At which biaxial strain in the (100) plane does the minimum direct gap of BeO (P4_2/mnm) reach 6.77 eV, within 0.02 eV? Calculations with PBEsol in GPAW answer this. Structures were relaxed beforehand with HSE06. No setting other than 0, +1, +2 and +3 % can be run.

Starting at 0 %, we obtain 7.24 eV.

Since the first run was already at an end of the range and came out too high, all remaining settings lie on one side. +1 % is next and gives 7.12 eV.

The step helped but fell short. A run further on, at +2 %, gives 6.96 eV.

A straight line through the last two runs reaches the target near +3.2 %. The nearest available setting, +3 %, gives 6.78 eV.

That matches 6.77 eV within tolerance, so the search stops here, after four runs.